# The bulk modulus across crystals that contain scandium and the choice of a candidate

We search 17 crystals that contain scandium for a crystal with a bulk modulus of 67.5 GPa, accepting deviations up to 6.0 GPa. Each candidate is calculated separately with MACE-MPA-0 in MACE.

Earlier calculations provide the volume per atom for every candidate, and these values are collected in the table below.

| candidate | structure | volume per atom (Å³) |
|---|---|---|
| La2ScInO6 | P2_1/c | 13.962 |
| Sc2SeO2 | I4/mmm | 14.904 |
| ScTaO4 | I-4m2 | 13.514 |
| Sc2AsSe | R-3m | 20.653 |
| YScN2 | P4/nmm | 13.271 |
| Sc4Al3N7 | R3m | 10.234 |
| Sc2GaInO6 | P-6m2 | 12.411 |
| ScCuSeO | Pmm2 | 16.231 |
| CaSc2ZrO6 | P2_1/c | 13.136 |
| ScNbO4 | P2_1/c | 11.264 |
| Y2ScInN4 | Cm | 13.539 |
| Sc3Al2N5 | C2/m | 10.335 |
| YScAsTe | Cm | 25.056 |
| YSc2GaN4 | R-3m | 11.823 |
| ScGaCu2O4 | R-3m | 12.416 |
| ScInN2 | Pmm2 | 12.210 |
| KScZr2O6 | Amm2 | 14.761 |

The choice of candidate follows a trend seen in earlier results for crystals that contain scandium: where the volume per atom is larger, the bulk modulus is mostly lower.

The calculation for YScN2, the first candidate, yields 177.8 GPa.

Since the result lies above the target, we turn to a crystal with a larger volume per atom, namely Sc2AsSe at 20.653 Å³. It gives 71.5 GPa.

That agrees with the target of 67.5 GPa closely enough, so this is the crystal in question, and the search stops.